## Setting the strain along [110] under uniaxial stress to obtain a target minimum direct gap for SrSe (rock salt)

We want to know the strain along [110] under uniaxial stress for which the minimum direct gap of SrSe (rock salt) comes to 3.14 eV within 0.01 eV. Calculations with r2SCAN+D3(BJ), carried out in GPAW, will tell us. The set of possible settings is fixed: runs can be made at -2.4, -1.6, -0.8 and 0 %, but not at any other value.

At 0 %, where we start, the calculation gives 3.24 eV.

Since the first run already sat at an end of the range and came out too high, the search can only move the other way. -1.6 % gives 3.14 eV. That is close enough to the target of 3.14 eV, and the search stops after two runs.